## Biaxial strain in the (001) plane as a control on the minimum direct gap of Zn2SiGeN4 (P2_1)

The aim is to find the biaxial strain in the (001) plane at which Zn2SiGeN4 (P2_1) attains a minimum direct gap of 2.569 eV, to within 0.040 eV. Calculations with PBEsol in Quantum ESPRESSO 7.5 provide the answer. We restrict the runs to -3, -1.5, 0, +1.5 and +3 %, and no intermediate settings are computed.

At +1.5 %, the first calculation yields 2.482 eV. We need a second point to find the direction, as the result is too low. At −1.5 %, the calculation yields 2.808 eV. Drawing a straight line through the two latest results puts the target near +0.7 %. At 0 %, the closest setting on offer, the result is 2.679 eV. The target of 2.569 eV falls between the results for 0 % and +1.5 %, and no setting lies between these two. Neither result is within the tolerance. The best available choice is +1.5 %, with 2.482 eV, while a straight line between the two results reaches the target at about +0.8 %.

The runs discussed above appear in order in the following table.

\begin{tabular}{lr}
\hline
strain (\%) & minimum direct gap (eV) \\
\hline
1.5 & 2.482 \\
-1.5 & 2.808 \\
0 & 2.679 \\
\hline
\end{tabular}